The question was at which biaxial strain in the (111) plane the product of resistivity and mean free path of Ca (fcc) reaches 12.78 ×10⁻¹⁶ Ω m², to within 0.10 ×10⁻¹⁶ Ω m². I've tried to answer it with AM05 calculations in Elk. For the geometries, I used structures that had been relaxed with PBEsol beforehand. I should mention that I'm limited to -1, 0, +1 and +2 %, and runs at any other setting aren't possible.

To begin with I did a run at 0 % and got 11.93 ×10⁻¹⁶ Ω m². Too low, then, though from one point there's no telling which way to go. I therefore did a second run at +2 %, which came out at 13.79 ×10⁻¹⁶ Ω m². Going by a straight line through the two most recent runs, the target should lie near +0.9 %. I used the nearest available setting, +1 %, which gave 12.74 ×10⁻¹⁶ Ω m². That falls within the tolerance, so no further runs were needed.